Which of the crystals that contain magnesium has the required band gap

The aim is to find, among 14 crystals that contain magnesium, one with a band gap of 2.07 eV to within 0.10 eV. Each candidate was calculated in turn with LAK in VASP 6.6.1. Before the calculations, the structures were relaxed using r2SCAN. Known values of the mean atomic mass for the candidates are as follows.

\begin{tabular}{lr}
\hline
candidate & mean atomic mass (u) \\
\hline
MgCd7Se8 (P3m1) & 90.18 \\
MgZrInC (P-6m2) & 60.59 \\
Mg2SnSe2S (I4mm) & 59.55 \\
MgZn (CsCl type) & 44.84 \\
Mg3CdO4 (Pm-3m) & 31.17 \\
MgZnAu6 (P4/mmm) & 158.94 \\
CaMg2S3O12 (P6\_3/m) & 20.94 \\
Mg3Si2GeN6 (P31m) & 23.81 \\
LuYMg6 (P4/mmm) & 51.21 \\
MgZnAg6 (P4/mmm) & 92.11 \\
Na4Mg2SeS3 (Fmm2) & 31.57 \\
Mg2HfGeSe6 (R3) & 77.36 \\
MgCd2Te3 (Imm2) & 105.32 \\
CaMgHN (C2) & 19.85 \\
\hline
\end{tabular}

For crystals that contain magnesium, earlier results show that a higher mean atomic mass mostly goes with a smaller band gap. The choice of candidate follows this. For MgZnAg6, the first candidate, the band gap is 0.00 eV. Since the value falls short, we chose LuYMg6, with a lower mean atomic mass of 51.21 u, and obtained 0.00 eV. Below the target, hence a lower mean atomic mass: CaMgHN, with 19.85 u, gives 2.85 eV. A linear estimate from the last two points suggests a mean atomic mass near 28.43 u. The closest remaining candidate is Mg3CdO4, at 31.17 u, giving 2.13 eV. So this is the one, and the search is complete after four runs.